### Selecting from crystals of space group I-42m by Debye temperature

We seek, among 8 crystals of space group I-42m, one with a Debye temperature of 180.32 K (tolerance 3.00 K). Candidates are calculated one by one with PET-OMAD-S+D3(BJ) in UPET. Earlier calculations give the mean nearest-neighbour distance of each candidate, listed below.

```
candidate,mean nearest-neighbour distance (Å)
In4GeBi2Te,2.7013
InCd2AgSe4,2.5843
In4GeP2Te,2.5893
Mg2AlAgS4,2.3184
LiInCd2Se4,2.5182
In4GeSb2Te,2.6728
NaInCd2Se4,2.6020
InCd2CuSe4,2.4563
```

Earlier results for crystals of space group I-42m show that those with a larger mean nearest-neighbour distance mostly have a lower Debye temperature. This guides the choice. The calculation for In4GeP2Te, taken first, gives 221.95 K. Too high. We therefore take In4GeBi2Te, whose mean nearest-neighbour distance is larger (2.7013 Å), and obtain 146.17 K. A straight line through the last two results puts the target at a mean nearest-neighbour distance of about 2.6508 Å. Of those left, In4GeSb2Te is nearest (2.6728 Å) and gives 177.87 K. This is the crystal we were looking for, so the search ends here.